Exercise: which of 13 crystals of space group P6_3/mmc has a longitudinal speed of sound of 3.428 km/s, within 0.100 km/s? The longitudinal speed of sound is calculated with PET-OMAD-S in UPET, one candidate at a time. From earlier calculations, the candidates have the following values of mean nearest-neighbour distance.

```json
[
  {"candidate": "BaLiP", "mean nearest-neighbour distance (Å)": 2.8426},
  {"candidate": "SrLiP", "mean nearest-neighbour distance (Å)": 2.7356},
  {"candidate": "Ti3Ga", "mean nearest-neighbour distance (Å)": 2.7626},
  {"candidate": "OsB2", "mean nearest-neighbour distance (Å)": 1.9703},
  {"candidate": "SrAl2As2", "mean nearest-neighbour distance (Å)": 2.6448},
  {"candidate": "C", "mean nearest-neighbour distance (Å)": 1.5352},
  {"candidate": "BaAuAs", "mean nearest-neighbour distance (Å)": 2.8917},
  {"candidate": "MgGa2P2", "mean nearest-neighbour distance (Å)": 2.4608},
  {"candidate": "LiNbS2", "mean nearest-neighbour distance (Å)": 2.4905},
  {"candidate": "KCuP", "mean nearest-neighbour distance (Å)": 2.6192},
  {"candidate": "LiGaC", "mean nearest-neighbour distance (Å)": 2.1981},
  {"candidate": "Ag3Pt", "mean nearest-neighbour distance (Å)": 2.8167},
  {"candidate": "SrMg2", "mean nearest-neighbour distance (Å)": 3.3438}
]
```

Guide: in earlier results for crystals of space group P6_3/mmc, the longitudinal speed of sound is mostly lower where the mean nearest-neighbour distance is larger.

Calculating KCuP first yields a longitudinal speed of sound of 4.550 km/s. To bring the value down, we choose a larger mean nearest-neighbour distance. Ti3Ga has 2.7626 Å and gives 6.043 km/s. The result for Ti3Ga moved away from the target, against the rule of thumb, so mean nearest-neighbour distance is not all that counts. The search goes on. Since the value is too high, BaAuAs follows, its mean nearest-neighbour distance being larger at 2.8917 Å. It yields 3.400 km/s. The search ends here: this crystal is the one sought, after three runs.